At what biaxial strain in the (110) plane does the mean nearest-neighbour distance of Mg2SiSnAs4 (I-4) reach 2.4534 Å within 0.0020 Å? Runs with PBEsol in VASP settle this. Calculations are available only at -3, -2, -1 and 0 %, so the answer must be chosen from these settings.

The first run, at 0 %, gives 2.4574 Å.

The value so far is too high. Since stretching a crystal usually moves its atoms apart, the next run uses -1 %, which gives 2.4472 Å.

The target of 2.4534 Å falls between the results for the neighbouring settings -1 % and 0 %, yet both miss it by more than the tolerance. The nearest result is 2.4574 Å for 0 %. Linear interpolation places the target at about -0.4 %.